For ZnCo3F8 (P2/m), the share of Co replaced by Mn is sought at which the maximum atomic spin moment comes to 4.652 μB (within 0.002 μB). The runs use HSEsol in VASP. Relaxation of the structures was done first, with PBE. The accessible settings are limited to 0, 33.3, 66.7 and 100 %.

A first run at 0 % yields 2.795 μB. With the first run at the edge of the range already too low, the remaining candidates all lie on one side. The next is 33.3 %, with 4.645 μB. Since the last step fell short, the search goes on to 66.7 %, which gives 4.646 μB. The change was in the right direction but too small, so the next run is further on, at 100 %. It gives 4.652 μB. That is within the tolerance. The search stops here, after four runs.

In order, the runs were as follows.

\begin{tabular}{lr}
\hline
share replaced (\%) & max. spin moment of an atom (μB) \\
\hline
0 & 2.795 \\
33.3 & 4.645 \\
66.7 & 4.646 \\
100 & 4.652 \\
\hline
\end{tabular}